The question for Al3AsP2 (P3m1) is at which biaxial strain in the (10-10) plane its minimum direct gap reaches 2.77 eV, within 0.01 eV. We answer it with r2SCAN calculations in GPAW 26.7.0. The crystal structures were relaxed beforehand with PBEsol, a different method from the one used for these values. The available settings are 0, +0.75, +1.5 and +2.25 %, and any answer must come from this list.

The first run, at 0 %, gives 2.90 eV. The first run already used the setting at the end of the range, and its value came out too high. Only settings on one side remain, so the next run used +0.75 %, which gave 2.84 eV.

A straight line through the last two runs reaches the target at about +1.62 %. The nearest setting available is +1.5 %, and it gives 2.77 eV. The value is within the tolerance, and we stopped the search at this point, after three runs in total.